Among 9 crystals of space group P1, one is sought whose formation energy equals −0.693 eV/atom within 0.070 eV/atom. Each candidate is calculated in turn with PBE in VASP.

Values of the volume per atom for the candidates are known from earlier calculations and are collected below.

| candidate | volume per atom (Å³) |
|---|---|
| AlInP6O18 | 13.006 |
| ScAl2InN4 | 12.704 |
| ScAl2Ga2N5 | 9.653 |
| GaInP6O18 | 13.209 |
| Al3GaIn2P2N4 | 15.162 |
| Ge2Se3S | 33.045 |
| TaNb3As3P | 17.253 |
| Al5Sb3AsP | 26.677 |
| AlGa5Sb2As4 | 25.689 |

For crystals of space group P1, earlier results show a general trend: where the volume per atom is larger, the formation energy is mostly higher. This trend guides the choice.

The search begins with AlGa5Sb2As4, and the calculation gives −0.284 eV/atom. This is too high, so the next candidate should have a smaller volume per atom: TaNb3As3P, with 17.253 Å³. It gives −0.731 eV/atom. Since this result is within the tolerance of the target value, the search among the candidates is complete.